Search over pressure for the lattice parameter c of TiNiSi4 (P2/c)

Goal: find the pressure at which the lattice parameter c of TiNiSi4 (P2/c) reaches 5.990 Å, within 0.003 Å. Calculated with MACE-MPA-0 in MACE. The available settings are 0, 2.5, 5 and 10 GPa. Nothing in between can be run.

Started at 10 GPa. Result: 5.925 Å. The result is too low. From physics, pressure usually shortens the lattice parameters. So the search goes to 2.5 GPa. It gives 5.974 Å. From a straight line through the last two results: about 0.1 GPa. Nearest setting, 0 GPa, gives 5.988 Å. The result is within the tolerance. The search is finished after three runs.